Which of 11 crystals that contain cadmium has a maximum zone-centre phonon frequency without LO shift of 238.34 cm⁻¹, within 7.00 cm⁻¹? The maximum zone-centre phonon frequency without LO shift is calculated with PET-OMat-S in UPET, one candidate at a time.

Below is the mean nearest-neighbour distance for each candidate, as found in earlier calculations.

```
candidate            mean nearest-neighbour distance (Å)
Na2CdSnSe4 (C2/m)                                 2.8209
Cd3BiAs2N (P-6m2)                                 2.4928
Y2Mg3Cd5 (Amm2)                                   2.8586
AlCd3 (P-6m2)                                     3.0100
CdGeN2 (P3m1)                                     1.9450
Y2CdPdSn4 (P4/mmm)                                3.1620
Cd5TeSe3S (Imm2)                                  2.6800
Cd2TeSe (P-4m2)                                   2.7491
Cd3HgSeS3 (P3m1)                                  2.5896
Sr2CdP2 (Ibam)                                    2.8475
Mg3Zn3Cd2Se8 (Cmm2)                               2.5513
```

Earlier results for crystals that contain cadmium show that those with a larger mean nearest-neighbour distance mostly have a lower maximum zone-centre phonon frequency without LO shift. This guides the choice of candidate.

Starting with Cd2TeSe gives 153.38 cm⁻¹.

That is too low, so the next candidate has a smaller mean nearest-neighbour distance: Cd3HgSeS3, at 2.5896 Å. It gives 272.47 cm⁻¹.

The last two results, joined by a straight line, reach the target at a mean nearest-neighbour distance of about 2.6353 Å. Of those left, Cd5TeSe3S (2.6800 Å) is closest. It gives 240.04 cm⁻¹.

A match. Search finished after three runs.